Aim: the biaxial strain in its plane that brings the film height of NbCoTe2 (single layer) to 4.61 Å, within 0.01 Å. Method: PBEsol in VASP. My calculations are restricted to the settings -2, -1, 0, +1 and +2 %, so I cannot evaluate any value in between.

Run 1 is at 0 %. It gives 4.67 Å. The result exceeds the target. To see which way to move, I make a second run at -1 %, which gives 4.71 Å. The last step went the wrong way, so I go to +1 %, on the other side. It gives 4.64 Å. Drawing a straight line through the last two runs puts the target at roughly +1.9 %. I take +2 %, the nearest available, and get 4.61 Å. The result lies within the tolerance. I end the search after four runs.